The search asks which of 12 crystals with the Heusler structure has an elastic constant C12 of 132 GPa, within 4 GPa. The elastic constant C12 is calculated with PBEsol in VASP 6.6.1, one candidate at a time.

The following table lists the candidates together with their volume per atom, which earlier calculations had already provided.

| candidate | volume per atom (Å³) |
|---|---|
| FeOs2Sn | 14.80 |
| TaGaNi2 | 12.88 |
| TaAlNi2 | 12.97 |
| TaInNi2 | 14.18 |
| Ni2CuSi | 10.71 |
| TiInAg2 | 17.50 |
| ZrInNi2 | 15.12 |
| Cd2AgAu | 18.20 |
| LiIn2Rh | 16.59 |
| NaLi2Sb | 19.43 |
| Cu2AgGe | 13.95 |
| MgGaNi2 | 12.46 |

Since earlier results for crystals with the Heusler structure show that those with a larger volume per atom mostly have a lower elastic constant C12, the volume per atom served as a guide in choosing the next candidate. For Ni2CuSi, the first crystal tried, the result is 216 GPa. That result is too high, so the next candidate is a crystal with a larger volume per atom: FeOs2Sn, whose volume per atom is 14.80 Å³. It gives 203 GPa. Being above the target, this calls for a larger volume per atom. The next candidate is therefore Cd2AgAu, whose volume per atom of 18.20 Å³ leads to 108 GPa. A straight line through the last two results puts the target at a volume per atom of about 17.34 Å³. Of the candidates left, TiInAg2 comes closest, with 17.50 Å³, and gives 118 GPa. Drawing a straight line through the two most recent results places the target near a volume per atom of 16.52 Å³. The nearest remaining candidate is LiIn2Rh (16.59 Å³), which yields 93 GPa. With LiIn2Rh, the result moved the wrong way despite the rule of thumb, so other factors besides the volume per atom play a part. The search is continued. Being below the target, this calls for a smaller volume per atom. The next candidate is therefore ZrInNi2, whose volume per atom of 15.12 Å³ leads to 129 GPa. This crystal is the one that was looked for, and the search stopped here.